The aim is to find which of 8 films that contain indium has a surface energy of 0.889 J/m² to within 0.030 J/m². Candidates are taken one at a time and calculated with SevenNet-0 in SevenNet. The table below gives the mean nearest-neighbour distance for each candidate, taken from earlier calculations.

```
candidate         crystal structure   film  mean nearest-neighbour distance (Å)
MnAlInCu(110)                  P4mm  8.4 Å                               2.5846
In2SiSnO7(010)                   Cm  8.9 Å                               1.8524
In3SbAsN(11-20)                P3m1  8.3 Å                               2.4455
Al2GaInP4(11-20)               P3m1  9.8 Å                               2.3775
AlInO3(010)                      Cc  9.2 Å                               1.8100
In2Pt(111)             antifluorite  7.5 Å                               2.7897
AlGaInAs3(11-20)               P3m1  4.1 Å                               2.4806
AlIn2Cu3O6(100)                C2/m  7.0 Å                               1.8706
```

In films that contain indium, as earlier results show, the surface energy mostly decreases as the mean nearest-neighbour distance becomes larger. This served as our guide in the search.

1. Our first candidate, In3SbAsN(11-20), gives a surface energy of 0.112 J/m².
2. To bring the value up, we take In2SiSnO7(010), which has a smaller mean nearest-neighbour distance (1.8524 Å). This gives 0.904 J/m².

This is the crystal we were looking for, so the search ends here.